Finding the thickness of a film with (10-10) faces that gives Fe3Co3NiPd2 (P31m) a chosen mean nearest-neighbour distance

The task is to find the thickness of a film with (10-10) faces at which Fe3Co3NiPd2 (P31m) has a mean nearest-neighbour distance of 2.471 Å, to within 0.001 Å. The calculations use EAM in LAMMPS 22 Jul 2025. Only the following settings are available for runs: 3.8, 7.7, 11.5 and 15.4 Å.

The first run, at 15.4 Å, gives 2.499 Å.

The result at the extreme setting exceeds the target, which leaves settings on a single side. Of these, 7.7 Å is the next to run, and it returns 2.483 Å.

The last step went the right way but not far enough, so we go further, to 3.8 Å. This gives 2.471 Å.

This result is close enough to the target of 2.471 Å, and we stop here after three runs.